Finding the biaxial strain in its plane at which Hf4PtTeSeS8 (single layer) reaches a target film height

We determine at what biaxial strain in its plane the film height of Hf4PtTeSeS8 (single layer) comes to 3.59 Å within a tolerance of 0.01 Å. The calculations are carried out with PET-OMat-S in UPET. Runs are available at 0, +0.75, +1.5 and +2.25 % and at no other setting.

At 0 %, the starting point of the search, the result is 3.65 Å. The extreme setting used in the first run produced a value that was too high, which leaves only one side of the range open. The run with +0.75 % follows and gives 3.59 Å. That is close enough to the target, so the search stops at this point, having taken two runs.